The mean nearest-neighbour distance of crystals that contain silicon: looking for a target value

The question in this section is which of 12 crystals that contain silicon has a mean nearest-neighbour distance of 2.426 Å, to within 0.040 Å. The mean nearest-neighbour distance was calculated one candidate at a time with PBE in the unnamed code.

The table below gives the mean atomic mass of every candidate, which was known beforehand.

| candidate | mean atomic mass (u) |
|---|---|
| Si3Sn2Pb2C3 (R3m) | 77 |
| ZrHf4Ta3Si8 (Pmm2) | 98 |
| Si4Ge3Sn (Pm-3m) | 56 |
| Co3PdSiGe (Pm) | 64 |
| Fe3Co4Ni2Si3 (P-3m1) | 50 |
| SiSnC2 (Imm2) | 43 |
| Pt7IrSi6Ge2 (Pm) | 117 |
| SiC (P-6m2) | 20 |
| VCoSi2 (Pmmm) | 42 |
| Pd3PtSiGe3 (Pm) | 95 |
| V5SiB2 (I4/mcm) | 38 |
| RuSi (CsCl type) | 65 |

The choice of candidates was guided by earlier results for crystals that contain silicon, in which a higher mean atomic mass is mostly accompanied by a larger mean nearest-neighbour distance.

1. First, Si4Ge3Sn was calculated, and the result is 2.681 Å.
2. As this is too high, a crystal with a lower mean atomic mass was needed, and V5SiB2, at 38 u, gives 2.184 Å.
3. A linear estimate based on the last two results suggests a mean atomic mass of about 47 u. Of the remaining crystals, Fe3Co4Ni2Si3 (50 u) lies nearest to this, and its result is 2.418 Å.

The result is within the tolerance of the target, which means this is the crystal being looked for. The search took three runs.